At which strain along [110] under uniaxial stress does CoMo2 (I4/mcm) have a volume per atom of 13.760 Å³? Tolerance 0.005 Å³. Runs use r2SCAN in the unnamed plane-wave code. Settings are limited to -2.25, -1.5, -0.75 and 0 %. Other values cannot be run.

At -2.25 % the value is 13.730 Å³.

Value too low at this point. Stretching a crystal usually gives it more volume, so we try -0.75 % next. The run gives 13.795 Å³.

A line through the last two points hits the target near -1.56 %. Closest option is -1.5 %. Got 13.762 Å³.

That is within the tolerance. We stop here.